Among 10 films that contain hafnium, we seek one whose density of states near the Fermi level is 0.318 states/eV per atom, within 0.030 states/eV per atom. Calculations with PBEsol in GPAW check the candidates one at a time.

Past calculations have worked out the mean nearest-neighbour distance for each of these crystals. The table below collects them.

```
candidate,crystal structure,film,mean nearest-neighbour distance (Å)
HfGaCo(10-10),P-62m,11.9 Å,2.5001
ZrHfCo4Si4(010),C2/m,3.7 Å,2.3098
Hf2TaC3(001),I4/mmm,6.8 Å,2.2190
HfOs(110),CsCl type,9.1 Å,2.7299
HfNiSiGe(010),P2_1/m,3.7 Å,2.3821
HfTiNi2(001),–,"8 Å, Ti at the surface",2.4548
HfTa2C3(001),I4/mmm,20.2 Å,2.1988
HfNiGe2(100),Pmn2_1,3.9 Å,2.4027
HfCo(110),CsCl type,11.0 Å,2.6128
HfTi3(0001),P6_3/mmc,7.0 Å,2.8125
```

A rule of thumb guides the next pick. In earlier results for films that contain hafnium, those with a larger mean nearest-neighbour distance mostly have a higher density of states near the Fermi level.

For HfGaCo(10-10), the first candidate, the density of states near the Fermi level is 0.737 states/eV per atom. The result is above the target. We turn to a crystal with a smaller mean nearest-neighbour distance: ZrHfCo4Si4(010), at 2.3098 Å. Its result is 0.927 states/eV per atom. This goes the wrong way. ZrHfCo4Si4(010) did not follow the trend, which shows that the mean nearest-neighbour distance alone does not decide. We continue. To bring the value down, we need a smaller mean nearest-neighbour distance. HfTa2C3(001) has 2.1988 Å and gives 0.328 states/eV per atom. So the search has found its crystal. It took three runs.